### Screening of crystals that contain gallium for a specified band gap

Using vdW-DF-cx in SIESTA 5.4.2, we calculated the band gap for one candidate at a time in order to find which of 10 crystals that contain gallium reaches 1.049 eV within 0.100 eV. Values of formation energy for each candidate, taken from earlier calculations, are listed below.

```json
[
  {"candidate": "Ga4SiPb (R3m)", "formation energy (eV/atom)": 0.1332},
  {"candidate": "Ga3InTe2Se2 (P3m1)", "formation energy (eV/atom)": -0.4225},
  {"candidate": "GaAsP2S6 (R3)", "formation energy (eV/atom)": -0.3775},
  {"candidate": "VGa (P4/mmm)", "formation energy (eV/atom)": -0.1865},
  {"candidate": "GaAl3N4 (P3m1)", "formation energy (eV/atom)": -1.4663},
  {"candidate": "AlGaO3 (R32)", "formation energy (eV/atom)": -2.5893},
  {"candidate": "Ga2In2SbAs3 (P3m1)", "formation energy (eV/atom)": -0.1508},
  {"candidate": "LaGaO3 (R-3c)", "formation energy (eV/atom)": -2.9303},
  {"candidate": "GaIn3Sb2As2 (R3m)", "formation energy (eV/atom)": -0.1326},
  {"candidate": "GaInS2 (P-6m2)", "formation energy (eV/atom)": -0.7363}
]
```

The selection relied on a trend seen in earlier results for crystals that contain gallium, in which a higher formation energy usually accompanies a smaller band gap. The first candidate, Ga2In2SbAs3, gave a band gap of 0.000 eV. To raise the value, a candidate with a lower formation energy was selected. GaInS2, with -0.7363 eV/atom, gave 0.994 eV. This crystal thus satisfies the target of 1.049 eV and concludes the search.